**Search among crystals that contain hafnium for a set density**

Target: a density of 6.1 g/cm³, within 0.1 g/cm³, for one of 12 crystals that contain hafnium. Calculations are done one at a time with PBE+D3(BJ) in GPAW. Already available for all candidates is the mean atomic mass:

| candidate | mean atomic mass (u) |
|---|---|
| ZrHfS4 (P-3m1) | 66.3 |
| HfSiTe4 (Cmc2_1) | 119.5 |
| HfPtSe2S2 (Pm) | 99.3 |
| HfTeSe (P2/m) | 128.4 |
| HfWSe2S2 (P3m1) | 97.4 |
| Hf2Br3Cl3 (P-62m) | 87.9 |
| Hf3ReS8 (P-6m2) | 81.5 |
| HfSe2 (CdI2 type) | 112.1 |
| HfVSe4 (P2/m) | 90.9 |
| HfTi2WS8 (P-6m2) | 59.5 |
| HfTi4Se10 (P-3m1) | 77.3 |
| Hf3Te2Se3S (Cm) | 117.7 |

Choice of candidate uses a trend from earlier results: among crystals that contain hafnium, those with a higher mean atomic mass mostly have a higher density.

Beginning with HfPtSe2S2 gives 7.9 g/cm³. The result is above target. Next comes ZrHfS4, whose mean atomic mass is lower at 66.3 u, and it gives 5.1 g/cm³. The last two results, joined by a straight line, point to a mean atomic mass of about 78.1 u. Taking HfTi4Se10, at 77.3 u, gives 6.1 g/cm³. This is the crystal that was looked for, so the search stops here.